**Which of the crystals with the fcc structure has the Drude plasma energy we want**

I looked for a crystal with a Drude plasma energy of 5.88 eV, within 0.10 eV, among 10 crystals with the fcc structure, working through them one at a time with PBEsol in Elk 10.4.9. From earlier calculations, the Fermi velocity of each candidate is already known, as the table below shows.

```
candidate	mean Fermi velocity (×10⁵ m/s)
Pt	4.374
Zr	5.082
Pd	2.974
Au	13.343
Ag	14.177
Rh	6.252
Ba	2.826
Cu	10.852
Li	7.950
La	4.615
```

In earlier results for crystals with the fcc structure, the ones with a higher Fermi velocity mostly have a higher Drude plasma energy too, so I picked candidates with that in mind. My first choice was Cu, and its Drude plasma energy turned out to be 9.07 eV. Being too high, the result pointed to a crystal with a lower Fermi velocity. That was La, at 4.615 ×10⁵ m/s, with a result of 5.90 eV. This is therefore the crystal the search was meant to find, reached after two runs.